Using r2SCAN in the unnamed plane-wave code, I calculate the minimum direct gap of one candidate at a time until one of 11 crystals of four elements reaches 4.129 eV, within 0.100 eV.

The following list shows the mean atomic mass of all candidates, which is available before the search begins.

\begin{tabular}{lrr}
\hline
candidate & structure & mean atomic mass (u) \\
\hline
AlGaInN3 & I4mm & 42.3 \\
Mg2SiGeN4 & I-4 & 25.7 \\
CdPbSeS & Pmm2 & 107.7 \\
Cs2NaInF6 & Fm-3m & 51.8 \\
YSc4BN6 & P3m1 & 30.3 \\
ZnCdGe2O6 & R3 & 41.9 \\
SrTaNO2 & I4/mcm & 62.9 \\
Cs2PtCl3F3 & Fmm2 & 69.4 \\
Ge2SnTe2S & Cm & 91.9 \\
Al3In5As4P4 & Cm & 67.4 \\
BaMgTi2O6 & R3m & 35.3 \\
\hline
\end{tabular}

Within crystals of four elements, the earlier data show that a higher mean atomic mass usually means a smaller minimum direct gap. This guides which crystal I look at next.

My first calculation is for YSc4BN6, and it gives 1.913 eV. Since the value is too low, I choose a crystal with a lower mean atomic mass, namely Mg2SiGeN4 at 25.7 u. Its result is 4.157 eV. This candidate is the one I wanted, found after two runs.